Adjusting the pressure to set the change in volume per atom of Ca2ZrSnO6 (P4/mmm)

The question was at which pressure the change in volume per atom of Ca2ZrSnO6 (P4/mmm) would reach −5.69 %, within 0.20 %. Calculations with PBE in GPAW were used to answer it. Calculations could be performed at 2.5, 5, 7.5 and 10 GPa, and at these settings alone.

Starting at 2.5 GPa, the calculation gave −1.56 %. The first run used the extreme setting at one end of the available range, and its value was already too high. Only settings on one side of it could therefore bring the value down, and the next run used 7.5 GPa, which gave −4.34 %. By a linear estimate through the last two points, the target lay at about 9.9 GPa. At 10 GPa, the nearest setting that could be used, the result was −5.59 %. Since the value was within the tolerance, the search concluded, having required three runs in all.